**Pressure required for a given band gap of KYSn2O6 (Amm2)**

Target: a band gap of 2.63 eV for KYSn2O6 (Amm2), within 0.03 eV. Variable: pressure. Method: r2SCAN in VASP. For this search, runs are limited to 0, 2.5, 5 and 7.5 GPa.

Starting point: 0 GPa, with a result of 2.24 eV. The first run used the outermost setting and gave a value that is too low. Only settings on one side remain, so the next run uses 5 GPa. It gives 2.63 eV. This is within the tolerance of the target, and the search stops after two runs.